Calculations with PET-OMat-S in UPET are used to determine the biaxial strain in the (001) plane at which the mean nearest-neighbour distance of CaLi2GeO4 (I-42m) equals 1.9309 Å, within 0.0020 Å. The settings at which a calculation may be performed are restricted to 0, +1.5, +3 and +4.5 %.

At 0 %, the calculation yields 1.9068 Å. It is known that stretching a crystal usually moves its atoms apart. With the current value too low, the setting is therefore moved to +1.5 %, and 1.9176 Å is obtained.

A straight-line estimate from the last two runs gives approximately +3.3 %. The nearest possible setting, +3 %, is taken, and a value of 1.9306 Å results. This is within the tolerance, and the search is ended.